This search determines which of 11 crystals of space group P1 reaches a formation energy of -2.1669 eV/atom within 0.0600 eV/atom. The formation energy is obtained with PBEsol in GPAW, for one candidate per run.

For each candidate, the mean nearest-neighbour distance from earlier calculations is as follows.

| candidate | mean nearest-neighbour distance (Å) |
|---|---|
| Ge2SnS2O4 | 1.89 |
| ZnCu2SiSe3S | 2.27 |
| Si22GeSn | 2.36 |
| Si2GeSnO8 | 1.69 |
| ZnHgSnSeS3 | 2.39 |
| ZnCu2GeTeSe3 | 2.41 |
| AlGa3In2Sb3As3 | 2.56 |
| GaAlAs2 | 2.46 |
| ZrTiSi2N4O2 | 1.72 |
| Zn4SiGeSn2N8 | 1.90 |
| Ge2SnS4O2 | 2.01 |

The choice is guided by earlier results for crystals of space group P1: in these, the formation energy is mostly higher where the mean nearest-neighbour distance is larger. The search begins with Ge2SnS2O4, which gives -1.1181 eV/atom. The value is too high. Si2GeSnO8, with its smaller mean nearest-neighbour distance of 1.69 Å, is calculated next and yields -2.1252 eV/atom. The result agrees with the target of -2.1669 eV/atom within the tolerance. This crystal is therefore the one sought, found after two runs.